# A screen of crystals that contain vanadium for a chosen bulk modulus

We search 10 crystals that contain vanadium for one with a bulk modulus of 311.79 GPa to within 5.00 GPa. Candidates are calculated one after another using MACE-MPA-0 in MACE 0.3.16. The volume per atom of each candidate is known from earlier calculations and is listed in the following table.

| candidate | structure | volume per atom (Å³) |
|---|---|---|
| NbV2CN2 | Pm | 10.48 |
| VAlC2 | P3m1 | 11.09 |
| TaVH | Cm | 11.46 |
| VMoSi | half-Heusler | 16.39 |
| TaVN2 | Pmm2 | 9.91 |
| KLaV2O6 | P4/mmm | 12.03 |
| TiVC | P4/nmm | 11.54 |
| TaV3C4 | P-6m2 | 11.43 |
| VIrRuGe | P4mm | 13.85 |
| V2Zn5Al | C222 | 14.50 |

Among crystals that contain vanadium, a larger volume per atom has mostly gone together with a lower bulk modulus in earlier results, and the choice of candidates is guided by this.

For VIrRuGe, the first candidate, the bulk modulus comes out as 231.92 GPa. The result lies below the target. Moving to a smaller volume per atom, we calculate TaVH (volume per atom 11.46 Å³) and find 186.14 GPa. The calculation for TaVH does not follow the rule of thumb, since the result moves away from the target. Other factors besides the volume per atom matter, so we continue. Since the result is too low, the next candidate should have a smaller volume per atom. We choose TaVN2, with 9.91 Å³, and obtain 314.39 GPa. With this result, the crystal sought has been found, after three runs in total.